At which biaxial strain in the (001) plane the density of SiC3 (P-4m2) comes to 3.363 g/cm³, within 0.010 g/cm³, is settled here by calculations with RPBE in VASP. Within this work, runs are possible at -2, -1, 0, +1 and +2 % and at no other settings.

A first run is made at −1 % and gives 3.301 g/cm³. It is known that stretching a crystal usually lowers its density. With the present value too low, the next run therefore uses −2 %, which yields 3.356 g/cm³. The tolerance is satisfied at this point, which concludes the search.